My target is a minimum direct gap of 3.27 eV for AlN (zinc blende), with a tolerance of 0.02 eV. I vary the thickness of a film with (110) faces and calculate each setting with LAK in VASP. The starting point was a set of structures relaxed earlier with r2SCAN. My runs are restricted to 6.2, 9.3, 12.4 and 15.5 Å.

I started at 15.5 Å, which gives 3.63 eV. Since the first value, taken at one end of the available settings, was too high, the remaining candidates all lie on a single side. Next comes 9.3 Å, and it gives 3.49 eV.

The last step went the right way but not far enough, so I moved on to 6.2 Å, which gives 3.26 eV. With that, the target of 3.27 eV is met within the tolerance, after three runs in total.

For reference, here are the runs from this report in the order in which I carried them out.

```json
[
  {"thickness (Å)": 15.5, "minimum direct gap (eV)": 3.63},
  {"thickness (Å)": 9.3, "minimum direct gap (eV)": 3.49},
  {"thickness (Å)": 6.2, "minimum direct gap (eV)": 3.26}
]
```